# Searching crystals that contain vanadium for a given mean nearest-neighbour distance

So we have 11 crystals that contain vanadium to pick from. Target mean nearest-neighbour distance: 1.97 Å, tolerance 0.01 Å. Calculations are revPBE in VASP, one crystal at a time.

First, the mean atomic mass. We already have it for all of them:

| candidate | structure | mean atomic mass (u) |
|---|---|---|
| VTlC2 | R3m | 70 |
| VGeSnC | Pmm2 | 64 |
| VC | rock salt | 31 |
| TaVN2 | Pmm2 | 65 |
| VIr | P4/mmm | 122 |
| V2SiC | R-3m | 35 |
| Mg3VO4 | Pm-3m | 23 |
| VAlC2 | R3m | 25 |
| Ta2VN3 | P-6 | 76 |
| VBe3O4 | Pm-3m | 18 |
| VSnPbC | Pmm2 | 97 |

Earlier results on crystals that contain vanadium tell us something. Mean atomic masses and mean nearest-neighbour distances mostly rise together there. A higher mean atomic mass points to a larger mean nearest-neighbour distance. That guides the search.

For Ta2VN3, the mean nearest-neighbour distance is 2.07 Å. That's our starting point. Above target. Next is VGeSnC, whose mean atomic mass is lower, at 64 u. We get 2.15 Å. The result for VGeSnC moved away from the target. That goes against the rule of thumb. So the mean atomic mass isn't all that counts. We keep going. To bring the value down, the next candidate has a lower mean atomic mass. This is V2SiC at 35 u, giving 2.18 Å. That's the wrong way for V2SiC, even though the rule of thumb said otherwise. So the mean atomic mass isn't everything. The search goes on. Since the value is too high, a candidate with a lower mean atomic mass is chosen. VBe3O4 (18 u) gives 1.97 Å. That is within the tolerance of the target. So we have found it, after four runs.